Using MACE with MACE-MPA-0, 12 crystals of four elements are screened one at a time for a longitudinal speed of sound of 6.589 km/s, within 0.100 km/s.

Each candidate's mean atomic mass is available beforehand, as listed here.

| candidate | mean atomic mass (u) |
|---|---|
| TiTaSiC (R3m) | 67 |
| AlGa5BiAs5 (P3m1) | 80 |
| Si2CSO (Cc) | 23 |
| BaSc2HfO6 (Pmc2_1) | 50 |
| TaNbSiC (R3m) | 78 |
| BaSrRu2O6 (P4/mmm) | 52 |
| HfTi2NbN4 (P4/mmm) | 53 |
| Zn3Be2Se4S (R3m) | 56 |
| CaCu2GeTe4 (Aem2) | 94 |
| Lu2SiGeO7 (Cm) | 51 |
| CaTiTeO2 (P4/mmm) | 50 |
| In2Ag3BiO6 (C2/m) | 72 |

Guided by earlier results for crystals of four elements, where a higher mean atomic mass mostly came with a lower longitudinal speed of sound, the search picks candidates accordingly. AlGa5BiAs5 was calculated first and gives 4.154 km/s. With the result too low, the search moves to BaSc2HfO6, whose mean atomic mass is 50 u, a lower value. It yields 5.958 km/s. The value is below target. A lower mean atomic mass should help, so Si2CSO (mean atomic mass 23 u) was run next and gives 6.547 km/s. That matches the target of 6.589 km/s, and the search ends after three runs.